Among 15 crystals of four elements, one with a band gap of 1.20 eV to within 0.20 eV was sought. Candidates were calculated one at a time with HSE06 in the unnamed plane-wave code. The volume per atom of each candidate, known from earlier calculations, is listed in the following table.

```
candidate    structure  volume per atom (Å³)
Si3Ge2SnN8          Cc                11.961
Li2TaNbO6           R3                10.511
BaTi2PbO6         Pmm2                12.719
Li6SiSn2F18         P3                11.165
In6Bi2Sb3P          Cm                34.392
ZnBeTeSe          Ima2                22.715
GaIn2AsP2           Cm                24.666
CoNi2RuSi8        R-3m                13.155
ZrAl2PbO6          R32                10.414
SnPb4TeSe4         R3m                29.907
SiGe2Sn3N8          Cm                11.146
ZrSnPb2O6         Pmm2                14.140
TaMoSi2Ge2        Amm2                14.645
CuAuPd4Sn2        Pmmm                16.206
BaHfAl2O6          R32                10.745
```

Since, for crystals of four elements, a larger volume per atom has mostly been found together with a smaller band gap, this trend served as a guide for the choice.

The first candidate is SnPb4TeSe4, with a calculated band gap of 0.63 eV. Since the value falls short, a candidate with a smaller volume per atom comes next. That is GaIn2AsP2 (24.666 Å³), which gives 1.20 eV. This crystal is therefore the one sought, and the search ends here.